Here the search runs over 14 crystals that contain gallium, seeking a minimum direct gap of 1.787 eV within 0.100 eV. We compute one candidate at a time, with MS2 in GPAW. Structural relaxation was carried out earlier with LDA and not repeated for these calculations.

The mean atomic mass is already known for every candidate and is listed below.

```
candidate              mean atomic mass (u)
Ga3AsP2 (I-4m2)                       57.67
AlGa2P3 (P3m1)                        43.23
Al2GaInS6 (Cm)                        43.09
GaCuTeSe (I2_12_12_1)                 84.96
ZnAlGaS4 (I-4)                        41.48
Lu2ScGaO6 (P-6m2)                     56.06
Lu2ScGaSe6 (P-6m2)                    93.84
Ga3AsP2 (P3m1)                        57.67
GaInSbAs (P3m1)                       95.31
Al2GaInO6 (Cm)                        33.45
GaInAsP (P3m1)                        72.61
Ga2InAs3 (Imm2)                       79.84
AlGaSbAs (P3m1)                       73.35
YScGaN3 (Imm2)                        40.93
```

The choice is guided by what earlier results show for crystals that contain gallium, namely that a higher mean atomic mass mostly comes with a smaller minimum direct gap. The first candidate is Al2GaInO6, with a minimum direct gap of 3.223 eV. That is too high, so next we take a crystal with a higher mean atomic mass: Ga3AsP2 (I-4m2), whose mean atomic mass is 57.67 u. It gives 1.811 eV. The search is therefore over: this crystal meets the requirement.